Calculations with WC in SIESTA, done one candidate at a time, are used to find which of 12 crystals that contain hafnium has a band gap of 2.341 eV within 0.200 eV. Structural relaxation preceded these calculations and was done with PBE.

Below, the candidates appear with their mean atomic mass, which is known in advance.

\begin{tabular}{lr}
\hline
candidate & mean atomic mass (u) \\
\hline
HfPd4Si (Pmmn) & 105.4 \\
ZrHfO4 (Pban) & 55.6 \\
LiHf2BiO6 (P4/mmm) & 66.9 \\
HfFe2PbO6 (R32) & 59.3 \\
CaHfO3 (cubic perovskite) & 53.3 \\
ZrHfO4 (P-4m2) & 55.6 \\
HfSeO5 (Pnma) & 48.2 \\
Hf3TiS8 (P-4m2) & 70.0 \\
Zr2HfN3 (P-3m1) & 67.2 \\
Hf5C5O2 (C2/m) & 82.0 \\
HfSi2N4 (Pm) & 41.5 \\
Sr2HfTiO6 (Fm-3m) & 49.8 \\
\hline
\end{tabular}

Earlier results for crystals that contain hafnium show that those with a higher mean atomic mass mostly have a smaller band gap. This guides the choice among the candidates.

For HfSeO5, the first candidate, the calculation gives 2.580 eV. Since the result exceeds the target, Sr2HfTiO6 follows, its mean atomic mass being higher at 49.8 u. The result is 2.402 eV. Here the crystal that was looked for is found, and no further candidates are needed.